Crystals that contain indium screened for elastic constant C44

The task is to find which of 11 crystals that contain indium has an elastic constant C44 of 13.9 GPa, within 3.0 GPa. The elastic constant C44 is calculated for one candidate at a time with PET-OMAD-S in UPET 0.3.1. Values of formation energy for each candidate, from earlier calculations, are listed below.

```
candidate             formation energy (eV/atom)
Y2InPdGe4 (P4/mmm)                       −0.5715
YAl2In2N5 (I-4m2)                        −0.8010
YInN2 (R-3m)                             −0.8800
Ga2In4As3P3 (P3m1)                       −0.2235
Ti3InN4 (Pm-3m)                          −1.2030
In2Pt (antifluorite)                     −0.4662
Ga2InBi2Sb (P3m1)                         0.0129
AlIn4Sb2As3 (R3m)                        −0.1538
Al2InSbN2 (I-4m2)                        −0.2323
AlIn6N7 (I-4m2)                          −0.1900
YInN2 (P4/mmm)                           −0.8243
```

The selection uses a trend from earlier results for crystals that contain indium: where the formation energy is higher, the elastic constant C44 is mostly lower. The search starts with In2Pt, which gives 28.1 GPa. Since the value is above the target, Al2InSbN2 is chosen next for its higher formation energy of −0.2323 eV/atom. It yields 43.8 GPa. Contrary to expectation, Al2InSbN2 lies further from the target. Factors other than the formation energy evidently matter, and the search goes on. Since the value is above the target, Ga2InBi2Sb is chosen next for its higher formation energy of 0.0129 eV/atom. It yields 15.1 GPa. With this result the target of 13.9 GPa is met. This is the crystal sought.